The search covers 12 crystals that contain aluminium, looking for one with a band gap of 1.50 eV, within 0.10 eV. Each candidate is calculated separately with PBE in CP2K. Before these calculations, the crystal structures were relaxed with PBEsol. The mean atomic masses of all candidates are known from the start:

```json
[
  {"candidate": "Al2Ga3InAs4P2 (Cm)", "mean atomic mass (u)": 61.6},
  {"candidate": "AlGa3O6 (R3)", "mean atomic mass (u)": 33.2},
  {"candidate": "Al3Ga2InN6 (Cm)", "mean atomic mass (u)": 34.9},
  {"candidate": "Al2Ga3InP6 (P-4m2)", "mean atomic mass (u)": 47.0},
  {"candidate": "Zr3Al4C6 (R-3m)", "mean atomic mass (u)": 34.9},
  {"candidate": "Y3Al2InN6 (P3m1)", "mean atomic mass (u)": 43.3},
  {"candidate": "InAlN2 (P4/mmm)", "mean atomic mass (u)": 42.5},
  {"candidate": "Ti2NbAl5 (Pmm2)", "mean atomic mass (u)": 40.4},
  {"candidate": "Y3AlIn2N6 (P3m1)", "mean atomic mass (u)": 50.6},
  {"candidate": "AlHg3 (I4/mmm)", "mean atomic mass (u)": 157.2},
  {"candidate": "ScAlGaInO6 (R3)", "mean atomic mass (u)": 35.2},
  {"candidate": "YAlCu (P-62m)", "mean atomic mass (u)": 59.8}
]
```

A pattern from earlier results for crystals that contain aluminium helps here: those whose mean atomic mass is higher mostly have a band gap that is smaller.

1. First up is YAlCu, which gives 0.00 eV.
2. The result lies below the target. We move to a crystal with a lower mean atomic mass, AlGa3O6 (33.2 u), and get 3.31 eV.
3. A straight line through the last two results puts the target at a mean atomic mass of about 47.7 u. Of the crystals left, Al2Ga3InP6 comes nearest, at 47.0 u, and gives 1.45 eV.

That is close enough to the target to end the search, after three runs, with this crystal.